## Finding the pressure that gives ZnS (wurtzite) a target volume per atom

The goal is a volume per atom of 16.606 Å³, within 0.100 Å³, for ZnS (wurtzite), and the setting we vary is the pressure. All runs use PBEsol in GPAW. The calculations can only be carried out at 0, 4, 8 and 16 GPa, so the answer has to come from among these settings.

At 0 GPa, the first calculation yields 19.208 Å³. Our current value is too high. Physics points the way here: pressure lowers the volume per atom. Following that, we moved to 8 GPa and obtained 17.661 Å³. Fitting a straight line through the two most recent results gives about 13.5 GPa, and the nearest setting, 16 GPa, yields 16.591 Å³. This is within the tolerance, so 16 GPa is the answer, with a value of 16.591 Å³.